# Among films that contain silicon, one with the right ionisation energy

One by one, 9 films that contain silicon can be calculated with PBEsol in the unnamed code. The question is which of them has an ionisation energy of 1.94 eV, within 0.06 eV. The table shows the band gap for every candidate, taken from earlier calculations.

```
candidate,crystal structure,film,band gap (eV)
Th5Si5S4O16(110),–,"13 Å, S at the surface",2.083
Mg2SiSnN4(100),I-4,4.7 Å,0.879
TiPdSi2(010),Pmc2_1,4.8 Å,0.183
Ag2SiTe3(010),Cmc2_1,11.4 Å,0.622
CuSiAsS(11-20),R3m,3.8 Å,1.208
Sc2TiSiO7(010),Cm,13.0 Å,3.840
Si2Ge3Sn(11-20),P3m1,"4.0 Å, H-capped",1.947
Hg5Si2Ge3S5(11-20),–,"9 Å, Si at the surface",0.515
Sr3SiO(100),Pnma,7.1 Å,0.163
```

A pattern from earlier results for films that contain silicon helps here: those whose band gap is larger mostly have an ionisation energy that is higher.

Calculated first, Si2Ge3Sn(11-20) yields an ionisation energy of 4.95 eV.

Since the result is too high, the search turns to TiPdSi2(010), whose band gap is smaller at 0.183 eV. Its result is 4.75 eV.

That is too high, so the next candidate should have a smaller band gap: Sr3SiO(100), at 0.163 eV. It gives 1.97 eV.

The value lies within the tolerance, which makes this crystal the answer to the search.